Crystals of space group P3m1: screening by effective hole mass

This section searches 15 crystals of space group P3m1 for one whose effective hole mass is 0.469 mₑ, within 0.020 mₑ. Each candidate is calculated separately with GLLB-SC in GPAW 26.7.0. The structures used here had been relaxed previously with a separate method, PBEsol.

Values of band gap from earlier calculations are available for all candidates and are given below.

```
candidate,band gap (eV)
Zn6SeS5,2.92
Zn6CdHgS8,1.94
SrZnCdAs2,0.53
AlGa5N6,3.57
ScCuS2,2.06
BeCd3Se2S2,2.01
Mg3Te2S,3.65
ZnBeCd4Te4Se2,1.04
AlInAs2,1.20
MgCdSeS,3.25
Zn4SeS3,2.90
Al5GaSb6,1.03
Mg3CdSeS3,3.99
Cd2HgS3,1.31
CsRbSnF6,9.51
```

For crystals of space group P3m1, a larger band gap has in earlier results usually been accompanied by a larger effective hole mass. The next candidate was selected accordingly.

The first calculation, for SrZnCdAs2, yields an effective hole mass of 0.137 mₑ. The value falls short of the target. The next candidate therefore has a larger band gap: Zn4SeS3, at 2.90 eV, which gives 0.427 mₑ. A linear estimate based on the two most recent results suggests a band gap near 3.24 eV. Calculated next is MgCdSeS, the nearest remaining at 3.25 eV, giving 0.564 mₑ. The value exceeds the target. The next candidate therefore has a smaller band gap: Zn6SeS5, at 2.92 eV, which gives 0.463 mₑ. This crystal is therefore the one sought.